We used the unnamed code with PBE+D3(BJ) to work out which biaxial strain in the (0001) plane gave NbSbS4 (P-6m2) a density of states near the Fermi level of 0.661 states/eV per atom, allowing 0.006 states/eV per atom either way. Only the settings -1, 0, +1 and +2 % are admissible for the calculations.

At 0 %, the starting point, the calculation gave 0.644 states/eV per atom. The value so far was too low. One point could not tell us the direction, so a second run at +2 % was needed, and it gave 0.708 states/eV per atom. The linear estimate from the last two runs put the target at about +0.5 %, so we went to +1 %, the nearest available setting. That gave 0.675 states/eV per atom. In the end no setting worked. The target of 0.661 states/eV per atom lay between the results for 0 % and +1 %, which were neighbours, but neither result fell within the tolerance. The closer one was +1 %, with 0.675 states/eV per atom. A straight line between the two results reached the target at about +0.5 %.